We seek, among 15 crystals of four elements, one with an effective hole mass of 2.2 mₑ (tolerance 0.1 mₑ). Candidates are calculated one by one with LDA in SIESTA 5.4.2. Structural relaxation had been carried out beforehand with PBEsol. The following table lists the band gap for each candidate, taken from earlier calculations.

```
candidate   structure  band gap (eV)
Al2GaInP4         R3m           1.13
Zn3Pb3SeS5       P3m1           0.48
ZrSnPb2O6        P4mm           2.22
Ba2ZrGeO6        Amm2           1.92
MgZnGa4O8       F-43m           2.86
NaLiNb2O6         R3m           2.37
TaNbAg2O6          R3           1.55
HfSiGe2O8        Pmmm           1.28
Sc2AlInN4        R-3m           1.26
ZrGePb2O6        Amm2           2.30
Y2TaNbO8         Pnc2           2.89
Li2CdSiSe4        I-4           2.35
YSc4InN6           Pm           0.41
Ga2AgAuS4      P222_1           0.51
Zn3Cd3SeS5       P3m1           0.65
```

We are guided by earlier results for crystals of four elements: where the band gap is larger, the effective hole mass is mostly larger as well.

Starting with Ba2ZrGeO6, the calculated effective hole mass is 1.4 mₑ.

Too low, so MgZnGa4O8 is tried next, with its larger band gap of 2.86 eV. Result: 2.2 mₑ.

This is the crystal we were looking for, so the search ends here.